### Setting the mean nearest-neighbour distance of B2CS (R3m) through the thickness of a film with (11-20) faces

The aim is to find the thickness of a film with (11-20) faces at which B2CS (R3m) has a mean nearest-neighbour distance of 1.6190 Å, to within 0.0006 Å. Calculations use PET-OMAD-S in UPET. Only the settings 4.3, 5.8, 7.2 and 8.7 Å can be used.

A first calculation at 4.3 Å yields 1.6176 Å.

The first run used a setting at one end of the range. Its result was too low. Only settings on one side remain, so the next run uses 7.2 Å. It gives 1.6378 Å.

The results at 4.3 Å and 7.2 Å bracket the target. We run at 5.8 Å and get 1.6190 Å.

This is within the tolerance, so the search ends.